**Searching crystals of space group Amm2 for a chosen longitudinal speed of sound**

Among 13 crystals of space group Amm2, we looked for one with a longitudinal speed of sound of 5.0 km/s, allowing 0.2 km/s, and evaluated the candidates one by one with MACE-MPA-0 in MACE. For each candidate the mean nearest-neighbour distance is already known from earlier calculations:

| candidate | mean nearest-neighbour distance (Å) |
|---|---|
| KHf2BiO6 | 2.1473 |
| Mg3CdO4 | 2.0056 |
| TaW2CN2 | 2.1819 |
| Al4P3N | 2.1570 |
| MgBe3O4 | 1.6689 |
| GePN3 | 1.7014 |
| Zr3TiN4O2 | 1.9862 |
| Si12GeSnC10 | 1.9571 |
| Ta2Nb3C2N3 | 2.2374 |
| CoNi2Pd3 | 2.5845 |
| Hf2Co3Si3Ge | 2.4434 |
| BaSrCu2Ge6 | 2.6980 |
| Al3NiCuRh | 2.4709 |

Among crystals of space group Amm2, a larger mean nearest-neighbour distance has mostly gone with a lower longitudinal speed of sound in earlier results, and this guides which candidate to try. Starting with TaW2CN2, we obtain 6.2 km/s. The value is above the target, and the next candidate therefore has a larger mean nearest-neighbour distance. For Hf2Co3Si3Ge, with 2.4434 Å, the result is 5.1 km/s. Hf2Co3Si3Ge meets the target with 5.1 km/s, after two runs in total.